Candidates among films that contain selenium with a prescribed ionisation energy

Which of 14 films that contain selenium has an ionisation energy of 4.85 eV, within 0.05 eV? The ionisation energy is calculated for one candidate at a time, with PBEsol in VASP.

Listed below, for each candidate, is the mean nearest-neighbour distance as obtained in earlier calculations.

| candidate | crystal structure | film | mean nearest-neighbour distance (Å) |
|---|---|---|---|
| Cd3TeSeS(010) | Cm | 4.3 Å | 2.5281 |
| Cd2TeSe(11-20) | P3m1 | 8.9 Å | 2.6420 |
| BaTiAg2Se4(001) | I222 | 8.4 Å | 2.5490 |
| Cd3Se2S(010) | Imm2 | 19.1 Å | 2.5522 |
| GaCuSe2(110) | I-42d | 7.9 Å | 2.3540 |
| Zn3SeS2(11-20) | R3m | 5.8 Å | 2.2896 |
| ZnSe(10-10) | wurtzite | 13.8 Å | 2.4040 |
| Sb2TeSeS(010) | P2_1/m | 8.1 Å | 2.5644 |
| MgZnSe2(11-20) | P3m1 | 10.2 Å | 2.4448 |
| AlAgSe2(110) | I-42d | 6.3 Å | 2.4058 |
| Sn2Pb3Se4S(11-20) | R3m | 8.5 Å | 2.7644 |
| Bi2Se2O(100) | P4/nmm | 6.1 Å | 2.5625 |
| Zn5Se2S3(11-20) | R3m | 3.9 Å | 2.2767 |
| Pb5Se2S3(11-20) | R-3m | 4.2 Å | 2.7323 |

A trend known from earlier results for films that contain selenium was used: a larger mean nearest-neighbour distance mostly goes with a lower ionisation energy.

The first candidate is Sb2TeSeS(010), and its ionisation energy comes out as 4.98 eV.

With the result too high, Cd2TeSe(11-20) is taken next, as its mean nearest-neighbour distance of 2.6420 Å is larger. It gives 5.59 eV.

The result for Cd2TeSe(11-20) has moved away from the target, against the rule of thumb, so the mean nearest-neighbour distance is not all that counts. The search is continued. Since the value is too high, a candidate with a larger mean nearest-neighbour distance is chosen. Sn2Pb3Se4S(11-20) (2.7644 Å) gives 4.49 eV.

A straight line through the last two results puts the target at a mean nearest-neighbour distance of about 2.7243 Å. Of the remaining candidates, Pb5Se2S3(11-20) comes closest (2.7323 Å), and it gives 4.82 eV.

The target 4.85 eV is thereby met, so this crystal was taken as the one looked for.